Among 12 crystals that contain selenium, one with a longitudinal speed of sound of 3.723 km/s, within 0.060 km/s, is sought. Calculations use Stillinger-Weber in LAMMPS, one candidate per run. Mean atomic mass is already known for each candidate:

```
candidate       structure  mean atomic mass (u)
Zn3HgSe2S2           P3m1                  77.3
Cd3Te2Se            I-4m2                 111.9
CdHg3SeS3            Amm2                 111.2
Zn4Cd2TeSe2S3          Cm                  72.3
Zn3Cd8HgSe10S2         P1                  89.6
Zn3CdTe2Se2          Fmm2                  90.2
Cd4TeSeS2            P3m1                  90.0
Hg4TeSe3            P-43m                 145.9
Hg6Se5S                R3                 135.9
Hg4Te3Se             Pmm2                 158.0
HgCdSe2            P6_3mc                 117.7
ZnCd3Te2Se2          P3m1                 102.0
```

In earlier results for crystals that contain selenium, the mean atomic mass and the longitudinal speed of sound mostly move in opposite directions. A candidate with a higher mean atomic mass is therefore expected to have a lower longitudinal speed of sound. First run: Cd3Te2Se, giving 3.611 km/s. To raise the value, CdHg3SeS3 (mean atomic mass 111.2 u, so lower) is tried: 3.697 km/s. This is close enough to 3.723 km/s. The crystal sought has been found after two runs.